The task is to find a biaxial strain in the (0001) plane for Al2Ga3Bi2Sb3 (R3m). At that biaxial strain in the (0001) plane, the in-plane stress should be 1.0 GPa, within 0.2 GPa. Calculations with PET-OMat-S in UPET 0.3.1 answer this. The settings at which a calculation may be performed are restricted to -2, -1, +1 and +2 %.

A first calculation at -2 % gives -2.0 GPa. So far the result was too low. It is known that more stretching needs more tensile stress. That pointed to +1 % as the next setting. The run gave 0.9 GPa. The target is met within the tolerance. That ends the search after two runs.